Calculations with PBE, performed with the unnamed plane-wave code, are used to establish at which share of P replaced by Sb the bulk modulus of GaInP2 (R3m) comes to 43.84 GPa within 1.00 GPa. The settings open to calculation are restricted to 0, 50, 75 and 100 %.

The starting point is 0 %, for which 65.83 GPa is found.

The first run was made at the outermost setting available, and the value it gave lies above the target. Only settings on one side therefore remain, and the next run is made at 75 %, which gives 44.30 GPa.

With this result the target of 43.84 GPa is reached within the tolerance, and the search is ended.